Search over pressure for a target lattice parameter c in ZrHfS4 (P-3m1)

At which pressure does the lattice parameter c of ZrHfS4 (P-3m1) come to 10.91 Å, within 0.03 Å? The question was answered with PBE+D3(BJ) calculations carried out in GPAW 26.7.0. Runs are available at 0, 1, 2 and 4 GPa and at no other settings, which means the setting in question can only be one of these.

A first calculation at 0 GPa yields 11.46 Å. It is known that pressure usually shortens the lattice parameters. With the current value too high, this pointed the search toward 1 GPa, and the run there gave 11.27 Å. A straight line through the last two runs reaches the target at about 2.9 GPa, so the nearest available setting, 2 GPa, is taken next and gives 11.13 Å. Drawing a straight line through the two most recent points puts the target at roughly 3.6 GPa, and the run at 4 GPa, the nearest available setting, yields 10.93 Å. That is close enough to 10.91 Å to fall within the tolerance, and no further runs were needed.

Each run mentioned above appears in the table that follows, listed in the sequence in which it was made.

```
pressure (GPa)  c (Å)
0               11.46
1               11.27
2               11.13
4               10.93
```